## Adjusting biaxial strain in the (100) plane to reach a specified strain normal to the plane in Si5Ge3C4 (Pm)

For Si5Ge3C4 (Pm), the biaxial strain in the (100) plane is varied until the strain normal to the plane comes to -0.70 %, within 0.20 %. The calculations use PBE in VASP. Runs are possible at -1.6, -0.8, +0.8 and +1.6 % only.

A first calculation at -1.6 % yields 1.59 %. Value too high. The correction follows from the fact that a crystal that is stretched in a plane usually gets thinner across it, so -0.8 % is run next and gives 0.79 %.

A straight line through the last two runs reaches the target at about +0.69 %. The nearest available setting is +0.8 %, which gives -0.80 %. This is within the tolerance, and the search ends after three runs.